Using MACE-MPA-0 in MACE, we search for the strain along [110] under uniaxial stress that gives Ta3W3N4 (P4mm) a transverse strain of -0.355 %, within 0.040 %. At settings other than -1, -0.5, +0.5 and +1 %, no runs could be done.

A first run at -1 % results in 0.372 %. Up to this point the value was too high. It is known that a crystal that is stretched in one direction usually shrinks across it, so the search moved to +0.5 % and obtained -0.169 %.

A linear estimate based on the last two runs points to about +1.02 %. We therefore run at +1 %, the closest available setting, and obtain -0.339 %. This meets the target within the tolerance, which ended the search.